Which of the crystals that contain boron has the wanted effective electron mass?

In this exercise we search among 11 crystals that contain boron for one whose effective electron mass is 0.23 mₑ within 0.01 mₑ. Each candidate is calculated in turn with LDA in SIESTA 5.4.2. Before these calculations, the structures were relaxed with PBEsol, a different method. The table below lists, for each candidate, the band gap obtained in earlier calculations.

| candidate | band gap (eV) |
|---|---|
| AlBN2 (P3m1) | 4.054 |
| Al2GaBN4 (I-42m) | 3.035 |
| YGa2BN4 (Cm) | 1.221 |
| Al2BN3 (P6_3mc) | 4.285 |
| Ga2BP3 (P3m1) | 0.766 |
| Ca3BN3 (P4/mmm) | 0.506 |
| Al2GaBN4 (Cm) | 3.607 |
| GaBO3 (R-3c) | 4.067 |
| AlB3As4 (P-43m) | 0.985 |
| AlB3N4 (Pm) | 2.587 |
| AlBP2 (P-4m2) | 0.551 |

To guide the choice, we use what earlier results for crystals that contain boron show, namely that a larger band gap usually comes with a larger effective electron mass.

For Al2GaBN4 (Cm), our first candidate, the result is 0.41 mₑ. Since the result is too high, we choose YGa2BN4, whose band gap of 1.221 eV is smaller. The calculation gives 0.23 mₑ. This crystal is therefore the one we were looking for.